**Target volume per atom for HfRhGe (P-62m): search over share of Ge replaced by Si**

This search targets a volume per atom of 15.55 Å³, within 0.04 Å³, for HfRhGe (P-62m), varying the share of Ge replaced by Si. All runs use PET-MAD-S 1.6 in UPET. Runs can be performed at 0, 33.3, 66.7 and 100 %, and at no other setting.

The search starts at 0 %, with a result of 16.26 Å³. The first run used the extreme setting at one end of the available range, and its value was already too high. Only settings on one side of it could therefore bring the value down, and the next run used 66.7 %, which gave 15.74 Å³.

From a straight line through the two latest runs, the target lies at about 91 %. The nearest setting available is 100 %. It gives 15.53 Å³. The result agrees with the target of 15.55 Å³ within the tolerance, so no further runs were made.

For reference, the runs are tabulated below in the order in which they were made.

```
share replaced (%)	volume per atom (Å³)
0	16.26
66.7	15.74
100	15.53
```